Using SevenNet with SevenNet-l3i5, the transverse speed of sound is calculated for one candidate at a time, to find which of 14 crystals of three elements has a value of 2.02 km/s, within 0.10 km/s. From previous calculations, the mean nearest-neighbour distance is known for all of the candidates. These values are collected in the table.

| candidate | mean nearest-neighbour distance (Å) |
|---|---|
| Tl3BiSe3 (R3m) | 2.91 |
| Hg4SeS3 (P3m1) | 2.62 |
| Ga2CO (P-6m2) | 2.05 |
| Pt4Se3S (Pm-3m) | 2.63 |
| Si5Ge3Sn4 (Cm) | 2.50 |
| ZnSi2O5 (Cmcm) | 1.74 |
| In7As3P4 (R3m) | 2.60 |
| Ti2AlRu (P4/mmm) | 2.69 |
| Ti2PBr (P-6m2) | 2.54 |
| In4As3P (P-43m) | 2.63 |
| La5YO9 (P3m1) | 2.41 |
| Zr4NbN5 (R-3m) | 2.28 |
| MnBe3Se4 (P-43m) | 2.32 |
| AlIn3O6 (Cm) | 2.01 |

Earlier results for crystals of three elements show that those with a larger mean nearest-neighbour distance mostly have a lower value of the transverse speed of sound. This was used to guide the choice of candidates. The first candidate is Tl3BiSe3, and its transverse speed of sound comes out as 0.67 km/s. The value is too low. The next choice is therefore Si5Ge3Sn4, which has a smaller mean nearest-neighbour distance of 2.50 Å, and its result is 2.25 km/s. A linear estimate points to a mean nearest-neighbour distance of about 2.56 Å. Among the remaining crystals, Ti2PBr is closest (2.54 Å). For it, 3.88 km/s is found. The result for Ti2PBr moved away from the target, against the rule of thumb, so the mean nearest-neighbour distance is not all that counts. The search goes on from here. Since the result is above the target, a crystal with a larger mean nearest-neighbour distance is chosen next. This is Ti2AlRu, whose mean nearest-neighbour distance is 2.69 Å, and it gives 2.05 km/s. Since this lies within the tolerance, this crystal is the one being searched for.